The question here concerns HfTa4NbC6 (P3m1): what strain along [11-20] under uniaxial stress brings its transverse strain to -0.325 %, give or take 0.060 %? Calculations with PBEsol, carried out in VASP, provide the answer. For this question we are restricted to runs at -2.4, -1.2, +1.2 and +2.4 %.

The search opens with a run at +2.4 %, and the result is -0.569 %.

The result up to this point is too low. It is known that a crystal that is stretched in one direction usually shrinks across it, so the setting has to be shifted accordingly, and with -1.2 % the calculation gives 0.296 %.

A straight line through the last two runs reaches the target at about +1.4 %. The nearest available setting is +1.2 %, and there the result is -0.288 %.

This meets the target of -0.325 % within the tolerance, and so the search is finished.